We look for a crystal with a substitution energy of 0.66 eV, give or take 0.10 eV, among 14 indium-doped crystals. The substitution energy is computed for one candidate after another, with LDA in VASP. We already have the distance to the site's neighbours for all candidates from earlier calculations. Here they are:

```
candidate  crystal structure                      defect  mean distance to neighbours (Å)
SiGeO4                  Cmmm  In-doped, cell of 24 atoms                            2.043
TiMoSi2                 Pmm2  In-doped, cell of 32 atoms                            2.826
Sn2TeSe                 R-3m  In-doped, cell of 28 atoms                            3.026
Mg5Te3Se2               R-3m  In-doped, cell of 30 atoms                            2.925
Al2O3                    R-3  In-doped, cell of 40 atoms                            2.087
Al2AsP                  P3m1  In-doped, cell of 36 atoms                            2.564
SiGeSn2O8               C2/m  In-doped, cell of 36 atoms                            2.097
ZnCdSeS                 P3m1  In-doped, cell of 36 atoms                            2.570
BaCdAsF               P4/nmm  In-doped, cell of 32 atoms                            2.953
HfNiSn          half-Heusler  In-doped, cell of 24 atoms                            2.614
Mg2ZnO3                 P3m1  In-doped, cell of 36 atoms                            2.104
HfGeO4                  Cmmm  In-doped, cell of 24 atoms                            2.140
Ge3TeSeS                P3m1  In-doped, cell of 24 atoms                            2.827
Al4CuPt                 I422  In-doped, cell of 24 atoms                            3.014
```

Among indium-doped crystals, a larger distance to the site's neighbours has mostly gone with a lower substitution energy in earlier results. We use that to guide the choice. To start, we calculate In-doped Al2O3 and get 5.14 eV. The value lies above the target, and In-doped Sn2TeSe, whose distance to the site's neighbours of 3.026 Å is larger, is tried next. The result is 0.19 eV. Drawing a straight line through the last two points, the target should sit at a distance to the site's neighbours near 2.937 Å. The closest remaining candidate is In-doped Mg5Te3Se2 at 2.925 Å, which gives 1.66 eV. The linear estimate from the last two results is a distance to the site's neighbours of about 2.994 Å. We take In-doped Al4CuPt, at 3.014 Å the nearest one left, and get 0.60 eV. With that, the crystal we were after is found, after four runs.